Which of these 9 crystals of space group P3m1 that contain phosphorus has a mean nearest-neighbour distance of 2.442 Å, give or take 0.020 Å? One candidate at a time, MACE-MPA-0 calculations in MACE answer that. For all candidates, the mean atomic mass is known beforehand:

```
candidate   mean atomic mass (u)
NaPTeSe                       65
Al3SbPN                       41
AlIn3P4                       62
Ga2In4As5P                    84
Al6Sb2As3P                    55
InB2PN2                       33
AlGa3SbP3                     56
BaZn2AsP                      75
Al3GaIn4P8                    54
```

To pick the next candidate, it helps that earlier results for crystals of space group P3m1 that contain phosphorus show the mean nearest-neighbour distance mostly rising with the mean atomic mass: a higher mean atomic mass tends to mean a larger mean nearest-neighbour distance.

For AlIn3P4, the first candidate, the calculation gives 2.504 Å. Too high. Moving to a lower mean atomic mass, the next candidate is AlGa3SbP3 at 56 u, giving 2.423 Å. Close enough: this is the crystal that was wanted.